We seek the share of Cd replaced by Zn at which Cd4Te2SeS (Cm) has a lattice parameter a of 7.6137 Å, within 0.0200 Å. The calculations use PBEsol in VASP 6.6.1. Only the following settings can be computed: 0, 12.5, 50, 87.5 and 100 %.

At 100 %, the first run yields 7.0923 Å. An extreme setting was tried first. The value there is too low. Only one direction is left open. Setting 50 % is run next. It yields 7.3818 Å. The linear estimate from the last two runs is about 10 %. We run the nearest setting, 12.5 %. The result is 7.5652 Å. Draw a straight line through the last two points. It meets the target near 3 %. At 0 %, the closest setting, we get 7.6152 Å. That lies within the tolerance. The search took four runs.

The table lists every run described above, in the order in which it was made.

| share replaced (%) | a (Å) |
|---|---|
| 100 | 7.0923 |
| 50 | 7.3818 |
| 12.5 | 7.5652 |
| 0 | 7.6152 |